**Identification of a crystal of prescribed maximum zone-centre phonon frequency without LO shift among crystals of space group R3m**

For 14 crystals of space group R3m, the maximum zone-centre phonon frequency without LO shift is computed one by one with MACE-MPA-0 using MACE, until a value of 619.7 cm⁻¹ within 20.0 cm⁻¹ is found.

For each candidate, the volume per atom from earlier calculations is given in the table below.

| candidate | volume per atom (Å³) |
|---|---|
| Ga3PO7 | 11.453 |
| Zn4Al7Ga | 17.759 |
| GaIn3Au3Sb | 23.659 |
| Mg2Zn2GeO5 | 13.115 |
| GaTlP2 | 24.167 |
| Al2Ga3SbP4 | 22.289 |
| GaAlN2 | 11.157 |
| ZnGeN2 | 12.130 |
| K2NbBr3Cl3 | 32.069 |
| Ni3Ag3Sn2 | 16.116 |
| Ta2Co9Mo | 11.964 |
| AlIn4N5 | 14.981 |
| ZrAlCN | 11.122 |
| Zr2Hf2N3 | 13.598 |

The choice is guided by earlier results for crystals of space group R3m, in which the maximum zone-centre phonon frequency without LO shift is mostly lower where the volume per atom is larger.

The first candidate is Al2Ga3SbP4, and its maximum zone-centre phonon frequency without LO shift comes out as 428.1 cm⁻¹. Too low a value calls for a smaller volume per atom, and Ni3Ag3Sn2, with 16.116 Å³, is calculated next, yielding 177.4 cm⁻¹. Contrary to the rule of thumb, the result for Ni3Ag3Sn2 moved away from the target. The volume per atom is therefore not a sufficient guide, and the search is continued. As the value lies below the target, ZrAlCN is selected, having a smaller volume per atom of 11.122 Å³. It gives 622.1 cm⁻¹. The target, 619.7 cm⁻¹, is met by this crystal, which is therefore the one sought.